Searching crystals of space group R-3m for a target density of states near the Fermi level

This search targets a density of states near the Fermi level of 0.728 states/eV per atom (within 0.030 states/eV per atom) among 11 crystals of space group R-3m. I calculate candidates one by one with HISS in the unnamed code.

I start from the mean nearest-neighbour distance values of the candidates, known from earlier calculations and collected in the following table.

| candidate | mean nearest-neighbour distance (Å) |
|---|---|
| Ti5Al2C3 | 2.24 |
| Nb2V3Mo | 2.66 |
| VPbO2 | 2.14 |
| Lu2C | 2.42 |
| TaPd | 2.83 |
| Nb2Co3Mo | 2.51 |
| CoPtO2 | 1.91 |
| CoNiO2 | 1.83 |
| Nb2Fe3Mo | 2.46 |
| Sc3N2 | 2.20 |
| Y3N2 | 2.39 |

For crystals of space group R-3m, earlier results indicate that the density of states near the Fermi level is mostly higher where the mean nearest-neighbour distance is larger. This guides my choice. For the first candidate, Lu2C, the calculation gives 0.198 states/eV per atom. The value lies below the target, so I select TaPd, with a larger mean nearest-neighbour distance of 2.83 Å. I find 0.729 states/eV per atom. The value agrees with 0.728 states/eV per atom within the tolerance, so this crystal is the answer to the search.